### Computational screening of films with (11-20) faces that contain tin by ionisation energy

The aim is an ionisation energy of 4.759 eV (within 0.020 eV) among 13 films with (11-20) faces that contain tin. PBEsol calculations in GPAW 26.7.0 treat one candidate at a time.

Earlier calculations give the band gap of each candidate, as listed below.

```
candidate	crystal structure	film	band gap (eV)
GeSn(11-20)	R-3m	8.6 Å, H-capped	0.5
Si3GeSn2(11-20)	P3m1	6.1 Å, H-capped	1.3
SiGe2Sn(11-20)	P3m1	6.2 Å, H-capped	1.8
GeSnPCl(11-20)	R3m	5.9 Å	0.3
SnPb2Se3(11-20)	P-3m1	4.3 Å	1.2
SnPbTeSe(11-20)	R3m	4.4 Å	1.1
SiGe3Sn2(11-20)	P3m1	4.2 Å, H-capped	1.7
ZnSnTeC(11-20)	R3m	7.6 Å	0.5
SiGeSn2(11-20)	P3m1	8.4 Å, H-capped	0.9
Ge2SnSe3(11-20)	P3m1	6.0 Å	0.4
GeSnTe2(11-20)	C2/m	8.6 Å	0.3
Ge2SnS3(11-20)	P3m1	7.7 Å	0.8
GeSn2Te2Se(11-20)	P3m1	6.4 Å	0.3
```

Earlier results for films with (11-20) faces that contain tin indicate that those with a larger band gap mostly have a higher ionisation energy, which is used to guide the search.

1. The first candidate, SiGe2Sn(11-20), gives an ionisation energy of 5.004 eV.
2. Next is SnPbTeSe(11-20), whose band gap of 1.1 eV is smaller. Its result is 4.667 eV.
3. A straight line through the last two results puts the target at a band gap of about 1.3 eV. Closest among those left is Si3GeSn2(11-20) (1.3 eV), which gives 4.768 eV.

This identifies the crystal sought, which concludes the search.